# Which of the crystals of three elements reaches a wanted band gap

Among 14 crystals of three elements, I search for a band gap of 4.5 eV within 0.1 eV, using revPBE in Quantum ESPRESSO for one candidate after another. The crystal structures had been relaxed with r2SCAN before these calculations.

Below, the candidates are listed with their known mean atomic mass.

```
candidate  structure  mean atomic mass (u)
Ga5In3N8        P3m1                  50.3
Sc3Ga5N8        P3m1                  37.2
WMoO4           Cmmm                  57.3
Na2PbO2         C2/c                  57.0
Al3As2N         P3m1                  40.8
Na2CO3          C2/m                  17.7
HfTaSi4         C2/m                  78.6
SnSiO4         F-43m                  35.1
HfNb3N4         C2/m                  64.2
WMoS4           Cmmm                  68.0
LaSb2As3       P-6m2                 101.2
Sc3Al2N5      I4/mmm                  25.9
Ag2PbO2         C2/c                  91.0
GaAl3As4        Amm2                  56.3
```

My choice was guided by earlier results for crystals of three elements. In these, a higher mean atomic mass mostly comes with a smaller band gap.

I start with HfTaSi4, whose band gap comes out at 0.0 eV.

Too low, so next comes Na2CO3 with a lower mean atomic mass of 17.7 u, giving 4.5 eV.

This is the crystal I was looking for.